### Screening crystals of space group Pm-3m that contain bromine for a target lattice parameter a

Target: a lattice parameter a of 7.074 Å, within 0.060 Å, among 10 crystals of space group Pm-3m that contain bromine. Each candidate is calculated in turn with PET-OMAD-S in UPET. The table lists the known mean atomic mass of every candidate.

```
candidate	mean atomic mass (u)
K4Br3Cl	54
Na4Br3Cl	46
Li4Br3Cl	38
Rb3NaBr4	75
Cs3KBr4	95
NaLi3Br4	45
K4BrF3	37
CsRb3Br4	89
RbNa3Br4	59
Rb4Br3Cl	77
```

For crystals of space group Pm-3m that contain bromine, earlier results show mean atomic masses and lattice parameters a rising together in most cases, and the choice of candidates follows this. First, Rb3NaBr4 is calculated: 6.690 Å. To raise the result, CsRb3Br4 is chosen for its higher mean atomic mass of 89 u. It gives 6.948 Å. The value is below the target. A candidate with a higher mean atomic mass, Cs3KBr4 at 95 u, gives 7.073 Å. This crystal satisfies the target within tolerance and is the one sought.